At which strain along [001] under uniaxial stress does the volume per atom of Mn2N (Pbcn) reach 9.81 Å³, within 0.01 Å³? Calculations with PBE in Quantum ESPRESSO are used to find out. Calculations are available only at -1.2, 0, +1.2 and +2.4 %.

Starting at −1.2 %, the calculation returns 9.70 Å³. The value so far is too low. Since stretching a crystal usually gives it more volume, the next setting is 0 %. It gives 9.76 Å³. A linear estimate from the last two results puts the target near +1.0 %. The closest setting available, +1.2 %, gives 9.81 Å³. This meets the tolerance. The search is complete.